Minimum direct gap of ZnSe (wurtzite) versus strain along [0001] under uniaxial stress: search for a target value

The aim is to find the strain along [0001] under uniaxial stress at which the minimum direct gap of ZnSe (wurtzite) reaches 2.907 eV, within 0.004 eV. Calculations with mBJ in VASP are used. The crystal structures were relaxed beforehand with PBEsol. Runs can be made at -0.5, 0, +0.5 and +1 % and at no other settings.

We start at 0 % and obtain 2.937 eV.
This is too high, and one run does not show which way to go. A second run at +0.5 % gives 2.907 eV.
This is within tolerance of the target, 2.907 eV, and the search ends after two runs.